Which of the crystals of space group Cm that contain antimony has the wanted minimum direct gap

We look for a crystal with a minimum direct gap of 1.227 eV within 0.050 eV among 9 crystals of space group Cm that contain antimony. Each candidate gets its own LAK calculation in VASP. We take the crystal structures from an earlier relaxation with PBEsol.

For each candidate, the mean atomic mass is already known:

| candidate | mean atomic mass (u) |
|---|---|
| AlIn2Sb2P5 | 65.5 |
| K4AgAuSbP | 76.7 |
| In4Sb3P | 106.9 |
| AlGa6SbAs6 | 72.6 |
| K4AgAuSbAs | 82.2 |
| Al4BiSb3 | 85.3 |
| AlIn4Sb5 | 109.5 |
| GaIn2Sb3 | 110.8 |
| GaIn4Sb2P3 | 86.5 |

For crystals of space group Cm that contain antimony, earlier results link a higher mean atomic mass mostly to a smaller minimum direct gap. We pick candidates with this in mind.

The first candidate is K4AgAuSbAs, and its minimum direct gap comes out as 1.585 eV. The result exceeds the target. Next comes Al4BiSb3, whose mean atomic mass is higher at 85.3 u, and it yields 1.218 eV. The result satisfies the target 1.227 eV, so the search ends here. It takes two runs.